Finding a target maximum zone-centre phonon frequency without LO shift among crystals that contain iron

Calculations with PBEsol in VASP are used to identify which of 13 crystals that contain iron reaches a maximum zone-centre phonon frequency without LO shift of 507.7 cm⁻¹, within 20.0 cm⁻¹, by taking the candidates one at a time.

Earlier calculations give the volume per atom of each candidate, and these values are listed in the table below.

| candidate | structure | volume per atom (Å³) |
|---|---|---|
| HfVFe2 | Heusler | 13.11 |
| Fe4N | Pm-3m | 10.13 |
| Fe3Si | Fm-3m | 10.58 |
| FeNiSb | half-Heusler | 15.95 |
| FeAu3 | Cu3Au type | 15.98 |
| TiInFeCo | F-43m | 13.30 |
| FeB2 | P6/mmm | 7.06 |
| MgFeF4 | Cmmm | 11.44 |
| FeCoNiPt | Pmmm | 11.91 |
| ZrFe2Sn | Heusler | 14.59 |
| FeAsI | Pmn2_1 | 18.74 |
| ScFe3B2 | P6/mmm | 10.26 |
| FeCoN2 | P-4m2 | 9.20 |

For crystals that contain iron, earlier results suggest that the volume per atom and the maximum zone-centre phonon frequency without LO shift tend to move in opposite directions: a larger volume per atom mostly comes with a lower maximum zone-centre phonon frequency without LO shift. This guides the choice of candidates. The search begins with FeNiSb, which yields 237.3 cm⁻¹. Being below the target, the result points toward a smaller volume per atom, so we calculate FeCoNiPt (11.91 Å³) and find 249.5 cm⁻¹. Since the value lies below the target, we turn to a crystal with a smaller volume per atom, namely FeCoN2 with 9.20 Å³, and obtain 683.3 cm⁻¹. Drawing a straight line through the two latest results, we expect the target near a volume per atom of 10.30 Å³. The closest remaining candidate is ScFe3B2 (10.26 Å³), which yields 691.4 cm⁻¹. With ScFe3B2, the value moved away from the target rather than toward it. This shows that the volume per atom is not the only factor, and the search goes on. Since the value lies above the target, we turn to a crystal with a larger volume per atom, namely MgFeF4 with 11.44 Å³, and obtain 508.0 cm⁻¹. This is within the tolerance around the target of 507.7 cm⁻¹, so the crystal sought has been found.